## Target volume per atom for TaVMoSi6 (P2): search over biaxial strain in the (001) plane

Calculations with PBE in VASP 6.6.1 are used to determine the biaxial strain in the (001) plane at which the volume per atom of TaVMoSi6 (P2) equals 13.88 Å³, within 0.05 Å³. Runs can be performed at -2.4, -1.2, 0, +1.2 and +2.4 %, and at no other setting.

The search starts at 0 %, with a result of 13.72 Å³.

It is known that stretching a crystal usually gives it more volume. As the value was too low, the search moved to +1.2 %, and the result was 13.98 Å³.

Neither 0 % nor +1.2 % gives a result within the tolerance of the target value, although the target of 13.88 Å³ lies between their results and no setting lies between them. The best available result is 13.98 Å³, at +1.2 %. By linear interpolation, the target would be reached near +0.7 %.